Here we search for the strain along [1-100] under uniaxial stress that brings the density of WMoTe4 (P-6m2) to 8.689 g/cm³, to within 0.008 g/cm³. Each trial is a calculation with vdW-DF-cx in SIESTA. Only -0.8, 0, +0.8 and +1.6 % are available as settings for the runs, and any answer must be chosen from among them.

We begin with a first run at 0 %, which gives 8.710 g/cm³. With a value that is too high, we can use what physics tells us to pick the next setting. In this case stretching a crystal usually lowers its density, which points toward +1.6 %, and that setting gives 8.629 g/cm³. Since the results at 0 % and +1.6 % fall on either side of the target, we try +0.8 %, a setting between the two, and get 8.671 g/cm³. The search stops at this point because the target 8.689 g/cm³ falls between the results of the neighbouring settings 0 % and +0.8 %, and both lie outside the tolerance. The closer one is +0.8 %, giving 8.671 g/cm³. Interpolating along a straight line between the two results places the target at about +0.43 %.